The aim is to find the shear strain ε_xy at which the minimum direct gap of SrTiO3 (cubic perovskite) reaches 2.10 eV, within 0.01 eV, using PBEsol calculations in the unnamed plane-wave code. We can run the calculations at 0, +0.33, +0.67, +1, +1.33 and +1.67 %, and at no other settings.

The search begins at 0 %, which gives 2.19 eV. Starting from an end setting gave a result that is too high. The search therefore proceeds in the one direction left open, to +1 %, where the result is 2.10 eV. This lies within the tolerance, so the search ends here.